Setting strain along [11-20] under uniaxial stress so that Al2GaInO6 (R3) has the wanted minimum direct gap

We look for the strain along [11-20] under uniaxial stress that brings the minimum direct gap of Al2GaInO6 (R3) to 3.080 eV, within 0.004 eV, calculating each setting with PBEsol in VASP 6.6.1. The settings available for the runs are -1.6, -0.8, 0, +0.8 and +1.6 %, and no others.

Run one is at +0.8 %. It gives 3.041 eV. That is too low. One run does not show which way to go, so a second run follows at 0 %. It gives 3.079 eV. This is within the tolerance, so the search ends here.